Finding a crystal with a chosen Fermi velocity among crystals with the half-Heusler structure

Among 11 crystals with the half-Heusler structure, one with a Fermi velocity of 5.90 ×10⁵ m/s (tolerance 0.40 ×10⁵ m/s) is sought. Candidates are calculated one after the other with rSCAN in GPAW 26.7.0.

The table below gives the volume per atom of the candidates, as obtained in earlier calculations.

| candidate | volume per atom (Å³) |
|---|---|
| VNiSi | 13.485 |
| ZnAlPd | 16.985 |
| ZnAlAu | 18.173 |
| LuCdSn | 26.120 |
| AlCuPt | 15.568 |
| LuHgSn | 26.683 |
| NiMoSi | 14.430 |
| NiReP | 13.659 |
| ZnAlPt | 17.100 |
| NiReAs | 14.751 |
| ZnAlCo | 14.530 |

Earlier results for crystals with the half-Heusler structure show that those with a larger volume per atom mostly have a higher Fermi velocity. This guides the choice of the next candidate.

A first calculation, for ZnAlAu, yields 12.50 ×10⁵ m/s.

That is above the target, so we choose VNiSi, whose volume per atom of 13.485 Å³ is smaller. It gives 1.42 ×10⁵ m/s.

Following a straight line through the last two results, the target should lie near a volume per atom of 15.381 Å³. The closest remaining candidate, AlCuPt at 15.568 Å³, gives 9.65 ×10⁵ m/s.

From a linear estimate through the last two results, the target lies near a volume per atom of 14.619 Å³. The closest remaining candidate is ZnAlCo, at 14.530 Å³, which gives 5.71 ×10⁵ m/s.

This is the crystal that was looked for, so the search ends here.